Maximum zone-centre phonon frequency without LO shift as a selection criterion for crystals that contain potassium

This section describes a search among 17 crystals that contain potassium for one whose maximum zone-centre phonon frequency without LO shift equals 386.3 cm⁻¹, within 70.0 cm⁻¹. Each candidate is calculated individually with PBEsol in Quantum ESPRESSO 7.5. The mean atomic mass is already known for each candidate and is listed in the following table.

```
candidate,structure,mean atomic mass (u)
K5PS4Cl2,Amm2,35
KGaSe2,I-42d,67
K2Se,antifluorite,52
KCaCO3F,P-6m2,23
CsKCl2,Cmcm,61
KNbS2,P6_3/mmc,49
KCoO2,R-3m,33
K3Bi,P6_3/mmc,82
K2PtH4,I4/mmm,40
KLiSnN2,P-4m2,39
K2PtBr6,P4/mnc,84
KSrGeO3F,P-6m2,38
KHF2,I4/mcm,20
KYO2,R-3m,40
KAsO2,Pbcm,37
KLiSe,P4/nmm,42
CsKMgSe2,P-4m2,71
```

Among crystals that contain potassium, a higher mean atomic mass has mostly been found together with a lower maximum zone-centre phonon frequency without LO shift in earlier results, and the search is directed accordingly. The first candidate is KHF2, whose maximum zone-centre phonon frequency without LO shift comes out as 1786.2 cm⁻¹. The value lies above the target. The search therefore moves to KGaSe2, whose mean atomic mass of 67 u is higher, and obtains 254.6 cm⁻¹. A linear estimate from the two most recent results puts the target near a mean atomic mass of 63 u. The nearest remaining candidate is CsKCl2 (61 u), which yields 188.6 cm⁻¹. The calculation for CsKCl2 moves the result away from the target. Since this contradicts the rule of thumb, the mean atomic mass cannot be the only relevant factor. The search proceeds with the remaining candidates. As the result is too low, a candidate with a lower mean atomic mass is taken next. For K2Se (52 u), the calculation gives 124.8 cm⁻¹. Against the expected trend, K2Se lies further from the target than before. The mean atomic mass evidently does not determine the result alone, and the search proceeds. Being below the target, this result points to a crystal with a lower mean atomic mass. KLiSe, whose mean atomic mass is 42 u, gives 373.0 cm⁻¹. With this result the search is complete after five runs. The crystal matches 386.3 cm⁻¹ within the tolerance.